### Matching a required mean nearest-neighbour distance within a set of crystals of three elements

Among 14 crystals of three elements, a crystal with a mean nearest-neighbour distance of 2.184 Å, within 0.030 Å, was sought. Candidates were calculated one after another using PET-OMat-S in UPET 0.3.1.

The table below gives the known mean atomic mass of each candidate.

```
candidate	structure	mean atomic mass (u)
Hg2TeS	P3m1	140.21
Al2CoRu	P2_1	53.49
Gd2TeO2	I4/mmm	94.82
MgBe2As2	P-3m1	38.43
Fe5NiTe6	P-3m1	91.96
Si3Sn4Pb	Pmm2	95.79
La3ZnTl2	P-3m1	148.48
YNbFe4	F-43m	67.53
Al2B3As5	R3m	46.10
Pb5TeS4	I-4m2	129.18
Zn2AuRe	P4/mmm	128.49
Fe3PO7	R3m	28.23
VNCl	Cmmm	33.47
TaVSe5	I4mm	89.54
```

For crystals of three elements, earlier results indicated that mean nearest-neighbour distance mostly rose with mean atomic mass, with a higher mean atomic mass giving a larger mean nearest-neighbour distance. Candidates were chosen accordingly.

The first candidate was La3ZnTl2, with a mean nearest-neighbour distance of 3.354 Å. Being too high, the value called for a crystal with a lower mean atomic mass. Fe3PO7, at 28.23 u, was chosen and gave 1.758 Å. A straight line through the last two results put the target at a mean atomic mass of about 60.33 u. Of the remaining candidates, Al2CoRu came nearest, with 53.49 u, and it gave 2.429 Å. The last two results, joined by a straight line, suggested a mean atomic mass of about 44.27 u. The next run was therefore for Al2B3As5, at 46.10 u, and gave 2.179 Å. This crystal met the tolerance, and the search ended with it. In total, four runs were made.